We have 11 crystals of space group P-3m1 and want the one with a band gap of 1.4 eV, allowing 0.2 eV. The band gap is calculated with RPBE in VASP 6.6.1 for one candidate at a time.

We start from the formation energy of each candidate, which earlier calculations provide. The values are collected below.

```
candidate,formation energy (eV/atom)
Nb4Si2CN,-0.5688
ZrSiO4,-2.7790
BaMg2Sb2,-0.7686
Al2Ni,-0.3086
Nb4Al2CN,-0.5693
Nb4Ru2CN,-0.3649
SnSiO4,-1.7483
SiCO4,-1.2722
BaMg2P2,-0.9230
HfSiO4,-2.8288
TiSiO4,-2.7466
```

To choose the next candidate, we use a trend seen in earlier results for crystals of space group P-3m1: those with a higher formation energy mostly have a smaller band gap. Our first run is for Al2Ni, which gives 0.0 eV. The result is below the target. We therefore pick a crystal with a lower formation energy, SiCO4 (-1.2722 eV/atom), and get 1.4 eV. That is close enough to the target of 1.4 eV, so the search ends with this crystal after two runs.